This section looks for a formation energy of −1.15 eV/atom, within 0.10 eV/atom, among 14 crystals that contain zirconium. We compute the formation energy of each candidate separately, with PBE in VASP 6.6.1. The following table lists the mean nearest-neighbour distance of the candidates. All values come from earlier calculations.

\begin{tabular}{lr}
\hline
candidate & mean nearest-neighbour distance (Å) \\
\hline
Zr2N2O (I4/mmm) & 2.0494 \\
ZrAl2Sn (Pmm2) & 2.9691 \\
ZrVC2 (C2/m) & 2.1792 \\
ZrTiSi2O8 (Pmm2) & 1.7429 \\
Zr2TaNb2N5 (Imm2) & 2.2217 \\
Zr3AlN (Cmcm) & 2.3990 \\
Zr5Si3 (I4/mcm) & 2.7148 \\
ZrTa2Si6 (C222) & 2.6072 \\
ZrW2Mo (P2/m) & 2.7663 \\
Zr4CoPt3Si4 (Pm) & 2.5437 \\
Sr2ZrHfO6 (Pmm2) & 2.1924 \\
Zr3Hf2Se10 (C2/m) & 2.6886 \\
ZrPdSi2 (P4/mmm) & 2.7799 \\
Zr3HfW2N6 (P-3m1) & 2.2479 \\
\hline
\end{tabular}

In earlier results for crystals that contain zirconium, the mean nearest-neighbour distance and the formation energy mostly rise together. A larger mean nearest-neighbour distance thus points to a higher formation energy. This guides the choice.

For Zr3Hf2Se10, the first candidate, the formation energy is −1.02 eV/atom. This is too high. So a crystal with a smaller mean nearest-neighbour distance is next: Zr4CoPt3Si4, with a mean nearest-neighbour distance of 2.5437 Å. It gives −1.09 eV/atom. The crystal matches the target within the tolerance. The search ends.